For AlGa4P5 (R3m), the biaxial strain in the (0001) plane giving a minimum direct gap of 1.27 eV, within 0.03 eV, was sought. The runs used LDA in CP2K. Structural relaxation had been done beforehand with r2SCAN. Runs were available for 0, +0.8, +1.6 and +2.4 %, and only for these.

Starting at 0 %, the calculation returned 1.59 eV. The first run used a setting at one end of the range and gave a value that was too high. The search therefore moved to the only side left and tried +0.8 %, which gave 1.45 eV. The straight line through the last two points crossed the target at about +1.83 %. At +1.6 %, the nearest setting, the result was 1.27 eV. This was within the tolerance, and the search ended after three runs.